At which strain along [001] under uniaxial stress does the transverse strain of AlN (rock salt) reach -0.20 %, to within 0.04 %? Calculations with rVV10 in Quantum ESPRESSO answer this. The available settings are -1.5, -0.75, +0.75 and +1.5 %, and no others.

At +1.5 %, the first calculation gives -0.42 %.

+0.75 % is tried next because the value so far is too low and a crystal that is stretched in one direction usually shrinks across it. The result is -0.22 %. That is within the tolerance, so the search ends here.